A mean nearest-neighbour distance of 1.6847 Å, within 0.0010 Å, was sought for Si2N2O (Cmc2_1) by varying the biaxial strain in the (010) plane. All runs were performed with MACE-MPA-0 in MACE. Calculations can be performed only at the following settings: 0, +1.2, +2.4 and +3.6 %.

The search was begun at 0 %, where 1.6767 Å was obtained.

The result up to this point was too low. This, together with the fact that stretching a crystal usually moves its atoms apart, led to +1.2 % being calculated next, and 1.6844 Å was obtained.

The value agrees with the target of 1.6847 Å within the tolerance, and the search was therefore stopped after two runs.